Among 10 crystals of three elements, we are looking for one with an effective hole mass of 1.3 mₑ, within 0.1 mₑ. We compute the effective hole mass for one crystal after another, using mBJ in VASP. These calculations use structures that were relaxed with a different method, PBEsol.

We start from what earlier calculations tell us about the minimum direct gap of each candidate:

| candidate | minimum direct gap (eV) |
|---|---|
| Cs2PtS2 (Immm) | 2.172 |
| MgZnO2 (Ima2) | 3.608 |
| RbLuTe2 (I4/mcm) | 2.389 |
| HfSO (P2_13) | 4.701 |
| LaScO3 (P-3m1) | 4.033 |
| Mg3HgSe4 (P-43m) | 2.377 |
| AlIn2As3 (Cm) | 1.226 |
| TaSbO5 (Cmcm) | 3.631 |
| ScGa3O6 (R3) | 5.573 |
| Zn4SiS6 (Cc) | 3.115 |

Earlier results give a useful rule for crystals of three elements: where the minimum direct gap is larger, the effective hole mass is mostly larger as well. We let this guide the choice. Starting with LaScO3, the effective hole mass is 3.3 mₑ. The result exceeds the target. The next choice, AlIn2As3, has a smaller minimum direct gap of 1.226 eV and gives 0.3 mₑ. From the last two results, a straight line says we need a minimum direct gap of roughly 2.162 eV. Among the remaining crystals, Cs2PtS2 is nearest with 2.172 eV. Its result is 1.3 mₑ. This result is close enough to 1.3 mₑ, which makes it the crystal we were after.